Tuning the lattice parameter c of Al3BN4 (Pm) by pressure

At which pressure does the lattice parameter c of Al3BN4 (Pm) reach 5.170 Å, within 0.003 Å? Calculations with PBE in VASP answer this. The data set covers 0, 2, 4, 6 and 8 GPa and no other settings.

The first run, at 0 GPa, gives 5.223 Å. The last value was too high. It is known that pressure usually shortens the lattice parameters. The next run therefore uses 2 GPa, and the result is 5.209 Å. A linear estimate places the target at about 7.6 GPa. So the next run is at 8 GPa, which gives 5.172 Å. This is within the tolerance. The search ends here.